The question here is at which thickness of a film with (10-10) faces the electron affinity of AgCl (wurtzite) reaches 3.781 eV, within 0.060 eV. We'll answer it with PBEsol calculations in VASP. Keep in mind that the choices are 3.6, 7.3, 10.9 and 14.6 Å. We can't do a run at any other setting.

Our first run is at 14.6 Å, and it comes out at 4.956 eV. Here the first run already used the outermost setting and landed too high. With only one side left to try, we take 10.9 Å, and the result is 4.905 eV.

Right direction, not enough. Next we try 7.3 Å, further along, and get 4.753 eV. That moved us toward the target but not all the way, so we push on to 3.6 Å. It gives 3.776 eV. So we're within the tolerance, and that ends the search.